### Finding the biaxial strain in the (0001) plane that gives SiGe (P-3m1) a wanted density

Question: what biaxial strain in the (0001) plane gives SiGe (P-3m1) a density of 3.702 g/cm³, within 0.020 g/cm³? Runs at several settings with Tersoff in LAMMPS answer it. The calculations are limited to 0, +1.5, +3 and +4.5 %, and no other settings are possible.

The first run, at +4.5 %, gives 3.665 g/cm³. Current value: too low. Because stretching a crystal usually lowers its density, the search moves toward +1.5 %. Result: 3.841 g/cm³. The target lies between the results at +1.5 % and +4.5 %, so the next run is at +3 %, between them. It gives 3.752 g/cm³. No available setting meets the tolerance. The target 3.702 g/cm³ falls between the results of the neighbouring settings +3 % and +4.5 %. Of these, +4.5 % comes closest, at 3.665 g/cm³. Drawing a straight line between the two results, the target would be reached at about +3.9 %.